To see at which pressure Ti2Al3Co (P4mm) attains a lattice parameter a of 2.8738 Å, within 0.0020 Å, we run a sequence of calculations with PBEsol in VASP 6.6.1. It is worth stating the constraint explicitly: the only settings available for runs are 0, 2.5, 5 and 7.5 GPa.

Starting at 0 GPa, we find 2.8876 Å. The value so far is too high. Since pressure usually shortens the lattice parameters, the next setting should lie on the side this indicates, and so we take 5 GPa, which gives 2.8591 Å. A straight line through the last two runs reaches the target at about 2.4 GPa. The nearest available setting is 2.5 GPa, and it gives 2.8733 Å. This result is within the tolerance, so the search is finished.

It helps to have the runs side by side, so here they are in the order in which they were performed.

```
pressure (GPa)   a (Å)
0               2.8876
5               2.8591
2.5             2.8733
```